Search among crystals that contain tin for a crystal with a prescribed mean nearest-neighbour distance

The question addressed was which of 11 crystals that contain tin attains a mean nearest-neighbour distance of 2.795 Å, within 0.020 Å. The mean nearest-neighbour distance was calculated successively for single candidates, using rSCAN with GPAW.

The following table lists the candidates together with their known mean atomic mass.

| candidate | structure | mean atomic mass (u) |
|---|---|---|
| MgSnPbTe3 | P3m1 | 122 |
| LuCdSn | half-Heusler | 135 |
| LuHgSn | half-Heusler | 165 |
| AlSn | P3m1 | 73 |
| SiSn | Fmmm | 73 |
| GeSn2 | fluorite | 103 |
| SiSn | zinc blende | 73 |
| SnSb | NiAs type | 120 |
| IrSn2 | fluorite | 143 |
| NiRh2Sn | Heusler | 96 |
| TiFe2Sn | Heusler | 70 |

For crystals that contain tin, it was found earlier that the mean nearest-neighbour distance is mostly larger where the mean atomic mass is higher. This trend is used in selecting candidates.

For SiSn (zinc blende), calculated first, the result was 2.602 Å. The value falls short of the target. Accordingly, GeSn2, whose mean atomic mass is higher at 103 u, was calculated next and yielded 2.997 Å. A linear estimate from the last two results indicated a mean atomic mass of about 88 u. The nearest remaining candidate, NiRh2Sn (96 u), yielded 2.664 Å. The search was ended without a match. From the results obtained so far and the rule by which the search was guided, the mean atomic mass of the wanted crystal is expected to lie between 96 u and 103 u, but none of the untried candidates falls in that interval. The closest result was obtained for NiRh2Sn, with 2.664 Å.